Aim: among 8 films that contain cadmium, find one with an ionisation energy of 5.2 eV, within 0.1 eV. Candidates are calculated one by one with PBEsol in the unnamed code. From earlier calculations, the candidates have the following band gaps:

| candidate | crystal structure | film | band gap (eV) |
|---|---|---|---|
| ZnCdHg4Se6(010) | Cm | 12.8 Å | 0.51 |
| ZnCd3HgTe5(010) | Cm | 9.1 Å | 1.28 |
| Cd4HgTe5(100) | I-4 | 20.5 Å | 0.63 |
| CdPb3Te4(11-20) | R-3m | 6.7 Å | 0.31 |
| CdHgS2(100) | Pna2_1 | 10.8 Å | 0.93 |
| Zn4CdTeSe4(010) | Imm2 | 8.2 Å | 1.11 |
| MgCdHg3S5(100) | Imm2 | 4.1 Å | 1.55 |
| CdS(110) | zinc blende | 10.3 Å | 1.55 |

The choice is guided by earlier results for films that contain cadmium: a larger band gap has mostly come with a higher ionisation energy.

The search starts with CdHgS2(100), which gives 5.7 eV.

To come down, the next choice is CdPb3Te4(11-20), whose band gap of 0.31 eV is smaller. It gives 4.7 eV.

A straight line through the two latest results reaches the target at a band gap of about 0.62 eV. Next is Cd4HgTe5(100), the closest left at 0.63 eV, giving 5.1 eV.

That matches the target of 5.2 eV, so this is the crystal sought, found after three runs.